This section determines the strain along [0001] under uniaxial stress for which the volume per atom of MnCoS2 (R-3m) is 13.57 Å³ within 0.01 Å³. All runs use PBEsol in VASP 6.6.1. Runs are available at -2, -1, 0, +1 and +2 % and at no intermediate or further settings.

Starting at 0 %, the calculated value is 13.49 Å³. The result so far is too low. Since stretching a crystal usually gives it more volume, the next run used +1 %, which gave 13.54 Å³. A straight line through the last two runs reaches the target at about +1.6 %. The nearest available setting is +2 %, which gives 13.59 Å³. The target of 13.57 Å³ lies between the results for +1 % and +2 %, which are neighbouring settings, but neither result is within the tolerance. The closest is +2 %, with 13.59 Å³. A straight line between the two results reaches the target at about +1.6 %.